## Selecting one of the crystals that contain cadmium by its longitudinal speed of sound

The search looks among 9 crystals that contain cadmium for one with a longitudinal speed of sound of 3.464 km/s, within 0.070 km/s. Each candidate is calculated in turn with PET-MAD-S 1.6 in UPET.

For each candidate, the volume per atom was calculated earlier. These values appear below.

| candidate | structure | volume per atom (Å³) |
|---|---|---|
| CdSiBi2 | P3m1 | 34.59 |
| Cd2Hg5S7 | R3m | 25.93 |
| Be2Cd4Te5Se | Pmm2 | 29.56 |
| HgCdSe2 | P-4m2 | 29.32 |
| NaCdP | P6_3mc | 25.26 |
| K2ZnCdP2 | P-6m2 | 26.01 |
| Cd2Cu4Si2Te7Se | P1 | 27.65 |
| CdIrSi3 | I4mm | 16.17 |
| CdHg3Te3S | Pmm2 | 32.87 |

Among crystals that contain cadmium, a larger volume per atom mostly goes with a lower longitudinal speed of sound, according to earlier results. The search made use of this.

The first candidate is CdSiBi2. Its longitudinal speed of sound is 2.676 km/s.

The result is too low. The next crystal, HgCdSe2, has a smaller volume per atom of 29.32 Å³. It yields 3.127 km/s.

A straight line through the last two results puts the target at a volume per atom of about 25.38 Å³. Of the remaining candidates, NaCdP comes nearest, with 25.26 Å³. It gives 3.853 km/s.

From the last two results, a linear estimate gives a volume per atom of about 27.44 Å³. The next candidate is Cd2Cu4Si2Te7Se, with 27.65 Å³. It gives 3.578 km/s.

Of the values computed in four runs, the one for Cd2Cu4Si2Te7Se (3.578 km/s) came closest. By those results and the search rule, the wanted crystal should have a volume per atom between 27.65 Å³ and 29.32 Å³. No untried candidate falls there, so the search ends without a result.